### How to set the pressure so that WSnO5 (Cm) reaches a chosen density

At what pressure does WSnO5 (Cm) reach a density of 7.39 g/cm³, to within 0.03 g/cm³? Calculations with r2SCAN in the unnamed code can settle this. The settings available are 0, 2.5, 5 and 10 GPa. No other values can be run.

The first run, at 2.5 GPa, gives 7.24 g/cm³.

At this point the result is too low. The physics helps here: pressure raises the density. So 5 GPa is the sensible next step, and it returns 7.38 g/cm³. That is within the tolerance, so the search stops here.